This section describes a search among 14 crystals of space group Pmn2_1 for a formation energy of -3.13 eV/atom, with a tolerance of 0.10 eV/atom. Calculations are performed with PBEsol in the unnamed plane-wave code, one candidate at a time. Earlier calculations provide the mean nearest-neighbour distance for each candidate. These values are collected below.

| candidate | mean nearest-neighbour distance (Å) |
|---|---|
| LuTaO4 | 1.9287 |
| NiAg2Sn | 2.7443 |
| MgZnO2 | 1.9457 |
| Ti2NiPtSi2 | 2.4228 |
| FeIrTeC | 2.0436 |
| ZrHfN | 2.2302 |
| ZrTiO4 | 1.8837 |
| Zr2SiGe | 2.6302 |
| Zr2SO3 | 2.2364 |
| NiPdSi2 | 2.3320 |
| HfSnO4 | 2.0705 |
| Bi2IBrO2 | 2.4990 |
| CdSO4 | 1.6117 |
| FeRuCS | 2.1075 |

For crystals of space group Pmn2_1, it is known from earlier results that a larger mean nearest-neighbour distance is mostly accompanied by a higher formation energy. This trend is used to select the next candidate.

The first candidate is NiAg2Sn, for which a formation energy of 0.01 eV/atom is obtained.

The last result exceeds the target. A candidate with a smaller mean nearest-neighbour distance is therefore calculated: LuTaO4 (1.9287 Å), which yields -3.13 eV/atom.

The search ends here, since this crystal reaches the target of -3.13 eV/atom within the tolerance after two runs.